Selecting one of the crystals that contain platinum by its mean nearest-neighbour distance

The aim was to find, among 12 crystals that contain platinum, a crystal whose mean nearest-neighbour distance is 2.48 Å to within 0.02 Å. Each candidate was calculated separately using PET-MAD-S 1.6 in UPET 0.3.1.

The candidates and their known mean atomic masses are as follows.

```
candidate    structure  mean atomic mass (u)
GaPt2Sb         Pmn2_1                145.41
ZnCd2Pt           Pmm2                121.32
TaAl2Pt         Pmc2_1                107.50
HfPt              Cmcm                186.79
Al5NiCuPt2        P3m1                 71.92
ZrPt3Si2Ge2         Pm                109.74
Ni3PtSi4            R3                 60.44
NbPtSi2           Pmmm                 86.04
Zr2NiPtSn2         R3m                112.27
CoPtRuSi6         P3m1                 58.18
LaYPt4Ge4         P4mm                129.87
PdPt             Fd-3m                150.75
```

The choice of the next candidate is guided by earlier results for crystals that contain platinum, in which a higher mean atomic mass mostly coincided with a larger mean nearest-neighbour distance.

Starting with LaYPt4Ge4, the result is 2.65 Å.

The value is too high. Moving to a lower mean atomic mass, the next candidate was Al5NiCuPt2, with 71.92 u, and it gave 2.47 Å.

With this result, the crystal sought has been found, after two runs.